At which strain along a shortest lattice vector under uniaxial stress does the minimum direct gap of W2SeS3 (single layer) come to 2.185 eV, within 0.010 eV? Calculations with HSE06 in VASP answer the question. The crystal structures come from an earlier relaxation with PBE. Runs exist only at the following settings: 0, +1, +2 and +4 %.

The first run, at +4 %, gives 2.052 eV.

The search opens at the extreme setting, and the result falls short of the target. Settings on one side are all that is left, and the next run, at +2 %, yields 2.178 eV.

The result is close enough to the target, and no further run is needed.